### Looking for the right formation energy among crystals that contain lanthanum

We are looking for a crystal with a formation energy of −1.8882 eV/atom, within 0.1000 eV/atom, among 10 crystals that contain lanthanum. The formation energy of each candidate is calculated with PBEsol in the unnamed plane-wave code, one by one. From previous calculations, the candidates have these values of volume per atom:

| candidate | structure | volume per atom (Å³) |
|---|---|---|
| La2AlSi | Amm2 | 26.3 |
| LaCrPO | P4/nmm | 16.9 |
| La4BiSbS4 | P4/mmm | 29.5 |
| La3Sc | Imm2 | 31.6 |
| La2Zr2O7 | Fd-3m | 14.1 |
| LaCeAl2Sn2 | P-6m2 | 25.1 |
| LaAuSn | P6_3mc | 25.2 |
| LaHfNO2 | Imma | 13.7 |
| La2ScAlO6 | R-3 | 11.9 |
| La3ZrO | Pm-3m | 25.0 |

Among crystals that contain lanthanum, a larger volume per atom has mostly gone together with a higher formation energy in earlier results. That helps decide which candidate to try. First up is LaHfNO2, and its formation energy is −2.8453 eV/atom. Since the value falls short, we look for a larger volume per atom and choose LaCrPO, with 16.9 Å³. Its result is −1.9006 eV/atom. That matches the target of −1.8882 eV/atom, so this crystal is the one the search was after.